# Progress on finding the thickness of a film with (001) faces that gives SiO2 (rutile) the wanted mean nearest-neighbour distance

Using r2SCAN in VASP, we searched for the thickness of a film with (001) faces that brings the mean nearest-neighbour distance of SiO2 (rutile) to 1.6537 Å, with a tolerance of 0.0030 Å. Our runs are restricted to 4, 6.7, 9.4 and 12.1 Å, which means any answer must come from among these points.

We began at 9.4 Å and obtained 1.7128 Å.

Since the value was above the target and one run alone gave no indication of direction, we tried 6.7 Å next and obtained 1.6989 Å.

The value moved toward the target but did not reach it, so we pushed on to 4 Å and obtained 1.6523 Å.

The result matches the target of 1.6537 Å within the tolerance, and with three runs made the search was finished.

The following table gathers the runs covered so far and keeps them in the order in which they were done.

| thickness (Å) | mean nearest-neighbour distance (Å) |
|---|---|
| 9.4 | 1.7128 |
| 6.7 | 1.6989 |
| 4 | 1.6523 |